We look for the pressure that brings the volume per atom of K6Si2O7 (P2_1/c) to 14.836 Å³, with a tolerance of 0.200 Å³, using r2SCAN calculations in VASP. Calculations are possible at 0, 4, 8 and 16 GPa, but not at any setting in between.

Starting at 16 GPa, we obtain 13.761 Å³. The current value is too low, and pressure lowers the volume per atom. This points towards 4 GPa, where the result is 15.794 Å³. A straight line through the last two runs reaches the target at about 9.7 GPa. The nearest available setting is 8 GPa, which gives 14.955 Å³. This result is close enough to the target, so no further runs are needed.

For reference, all of the runs are collected in the following table in the order they were made.

```
pressure (GPa)  volume per atom (Å³)
16                            13.761
4                             15.794
8                             14.955
```